**Searching over the pressure for a chosen volume per atom of SrEuTi2O6 (Fm-3m)**

Here the goal is a volume per atom of 11.635 Å³ for SrEuTi2O6 (Fm-3m), within 0.040 Å³, and the setting to vary is pressure. All runs use PET-OMat-S in UPET 0.3.1. As for the grid, it covers 0, 3, 6, 9 and 12 GPa and nothing in between, since no other settings could be run.

First try: 0 GPa, which gives 12.224 Å³. Given that pressure lowers the volume per atom and that the result is too high, 3 GPa is next. That run returned 12.019 Å³. Linearly, the last two runs point to about 8.6 GPa. I used 9 GPa, the nearest setting, and got 11.654 Å³. Done: 9 GPa gives 11.654 Å³, close enough to 11.635 Å³, after three runs.